My question here is simple: what pressure brings the minimum direct gap of BaO (NiAs type) to 3.725 eV, give or take 0.010 eV? To find out, I ran HSE06 calculations in VASP. I could only run the calculations at 0, 4, 8, 12 and 16 GPa, so the answer has to come from those settings.

At 4 GPa, the result is 3.842 eV. The result is too high, and I do not yet know which way to turn. At 8 GPa, I get 3.801 eV. Drawing a straight line through the last two results, I expect the target near 15.4 GPa. I ran the closest available setting, 16 GPa, and got 3.704 eV. The target lies between the results at 8 GPa and 16 GPa, so I tried 12 GPa, which lies between them. It gives 3.754 eV. Neither 12 GPa nor 16 GPa comes close enough, even though these neighbouring settings bracket the target of 3.725 eV. Of the two, 16 GPa gets nearer, with 3.704 eV. Drawing a straight line between their results, I estimate the target would be reached at about 14.3 GPa.

I have gathered all of these runs in the table that follows, listed in the order I ran them.

\begin{tabular}{lr}
\hline
pressure (GPa) & minimum direct gap (eV) \\
\hline
4 & 3.842 \\
8 & 3.801 \\
16 & 3.704 \\
12 & 3.754 \\
\hline
\end{tabular}